The target is a strain normal to the plane of 0.36 % for Ba3Al2Si2 (Immm), with an accepted deviation of 0.07 %. The required biaxial strain in the (001) plane is found from a series of r2SCAN calculations in VASP 6.6.1. Only the settings -1, -0.5, +0.5 and +1 % are available for runs.

The search is started at +1 %, where -0.65 % is found.

Because a crystal that is stretched in a plane usually gets thinner across it and the current value is too low, -0.5 % is chosen for the next run. It yields 0.33 %.

With this result inside the tolerance, the search is complete after two runs.